We determine the strain along [100] under uniaxial stress at which the transverse strain of Ge3C (P-4m2) reaches 0.297 % to within 0.060 %, using GFN1-xTB calculations performed with tblite. The set of settings at which runs were possible comprises -2, -1, +1 and +2 % and no others.

The search starts at −2 % and returns 0.558 %.

The value obtained so far is too high. Since a crystal that is stretched in one direction usually shrinks across it, the next run used −1 %, which gave 0.275 %. With this result inside the tolerance, the search is complete after two runs in total.